## Finding the strain along [110] under uniaxial stress at which MgSc (CsCl type) reaches a target uniaxial stress

We want the strain along [110] under uniaxial stress at which MgSc (CsCl type) has a uniaxial stress of 1.20 GPa, give or take 0.10 GPa. To find it we run PBE calculations with VASP 6.6.1. Keep in mind, though, that runs are possible at -1.6, -0.8, +0.8 and +1.6 % and nowhere in between.

Beginning at -1.6 %, the result is -1.05 GPa. What we have so far is too low. Physics helps here: more stretching needs more tensile stress. Following that, the next setting is +0.8 %, and it gives 0.56 GPa. A straight line through the last two runs reaches the target at about +1.75 %. The nearest setting we can use is +1.6 %, and it gives 1.16 GPa. That is within the tolerance of the target, so the search stops here.